# Search among films that contain selenium by minimum direct gap

Calculations with PBE in the unnamed code, done for one candidate at a time, are used to find which of 12 films that contain selenium has a minimum direct gap of 2.5 eV, within 0.1 eV. Known values of mean nearest-neighbour distance, from earlier calculations, are collected in the table below for all candidates.

\begin{tabular}{lrrr}
\hline
candidate & crystal structure & film & mean nearest-neighbour distance (Å) \\
\hline
SnPb3Te3Se(110) & P4/mmm & 12.9 Å & 3.02 \\
Sn4PbTe4Se(110) & I4mm & 9.6 Å & 2.98 \\
NaLaSeO(11-20) & R3m & 6.0 Å & 2.47 \\
AlCuSe2(110) & I-42d & 4.0 Å & 2.36 \\
PbSeO3(001) & P2\_1/m & 12.8 Å & 1.89 \\
Cd2Hg2Te3Se(11-20) & R3m & 11.6 Å & 2.76 \\
Cd2TeSe(11-20) & P3m1 & 4.5 Å & 2.65 \\
HfSe2(001) & P2\_1/c & 9.9 Å & 2.58 \\
NaLuSeS(100) & I4\_1md & 11.2 Å & 2.71 \\
ZnHg2SeS2(11-20) & P3m1 & 4.2 Å & 2.42 \\
Cd5SeS4(11-20) & R3m & 4.2 Å & 2.49 \\
MgZnSe2(11-20) & P3m1 & 6.2 Å & 2.46 \\
\hline
\end{tabular}

Since earlier results for films that contain selenium show a smaller minimum direct gap mostly where the mean nearest-neighbour distance is larger, the candidates are chosen with this in mind.

For Cd5SeS4(11-20), the first candidate, the result is 2.0 eV. This is too low, so a crystal with a smaller mean nearest-neighbour distance comes next: AlCuSe2(110), whose mean nearest-neighbour distance is 2.36 Å. It gives 2.5 eV. The target is met by AlCuSe2(110), at 2.5 eV.